Finding the biaxial strain in the (010) plane that gives SnS (Pnma) a chosen minimum direct gap

The question here is at which biaxial strain in the (010) plane the minimum direct gap of SnS (Pnma) reaches 1.76 eV, within 0.01 eV. I answered it with B1WC calculations in VASP. The atomic positions and cells were relaxed with r2SCAN beforehand. The set of possible settings is -3.6, -2.4, -1.2 and 0 %, and no others can be run.

I started at 0 %. This gives 1.85 eV. A value above the target at the end of the range leaves only one direction open. The run with −2.4 % comes next and gives 1.67 eV. I drew a straight line through the last two results. It meets the target at about −1.2 %. The nearest setting is −1.2 %, which gives 1.76 eV. The result matches 1.76 eV within the tolerance. So the search stops after three runs.